The aim here is to find the biaxial strain in the (0001) plane at which ZrHf3Se4S4 (P3m1) attains an effective electron mass of 0.50 mₑ, to within 0.01 mₑ. The answer comes from calculations with PBE+D3(BJ), run in GPAW 26.7.0. Within this study, a crystal can be computed at 0, +0.8, +1.6 and +2.4 % only.

A first calculation at +0.8 % yields 0.55 mₑ. Because the value is above the target and its trend is not yet known, the next run is placed at +2.4 %. It gives 0.64 mₑ. On a linear estimate from the last two runs, the target lies near -0.09 %. The nearest setting on offer is 0 %, with a result of 0.50 mₑ. With this result inside the tolerance, the search is complete after three runs.